This search determines the biaxial strain in the (001) plane that gives AlNi (CsCl type) a mean nearest-neighbour distance of 2.5159 Å within 0.0007 Å. Each run is a revPBE calculation in GPAW. No runs can be made at settings other than -1.5, -0.75, 0, +0.75 and +1.5 %.

The search begins at 0 %, which gives 2.5213 Å. So far the result is too high. It is known that stretching a crystal usually moves its atoms apart. This points to -0.75 % as the next setting, and it gives 2.5183 Å.

A straight line through the last two runs reaches the target at about -1.35 %. The nearest available setting is -1.5 %, which gives 2.5157 Å. This meets the target within the tolerance. The search ends after three runs.